### Finding the right biaxial strain in the (001) plane for a chosen in-plane stress in AuSn8Sb (C222)

The goal is an in-plane stress of −0.9 GPa for AuSn8Sb (C222), give or take 0.1 GPa. The question is what biaxial strain in the (001) plane gets there. We use PBE calculations in VASP 6.6.1 to find out. Runs were possible at a fixed set of settings only. These were -1.5, -0.75, +0.75 and +1.5 %.

The first run is at +0.75 %. It gives 0.5 GPa. The current value is too high. Here the physics helps, since more stretching needs more tensile stress. The next setting is therefore −0.75 %. It gives −0.5 GPa. A straight line through the last two runs hits the target at about −1.35 %. The nearest available setting is −1.5 %. It gives −0.9 GPa. This is close enough to the target of −0.9 GPa. The search stops after three runs.